Steering the mean nearest-neighbour distance of TiSeS (single layer) with the biaxial strain in its plane

The mean nearest-neighbour distance of TiSeS (single layer) should come to 2.463 Å, within 0.001 Å. The question is which biaxial strain in its plane achieves this, and PBEsol calculations in GPAW settle it. The calculations could be run only at 0, +1, +2 and +3 %.

The search begins at 0 %, which gives 2.443 Å.
So far the value is too low. Physics tells us that stretching a crystal usually moves its atoms apart. That points the search toward +1 %. The run there gives 2.449 Å.
Drawing a straight line through the last two results points to about +3.3 %. The closest setting we can use is +3 %. It gives 2.463 Å.
This result is close enough to the target of 2.463 Å. The search is over after three runs.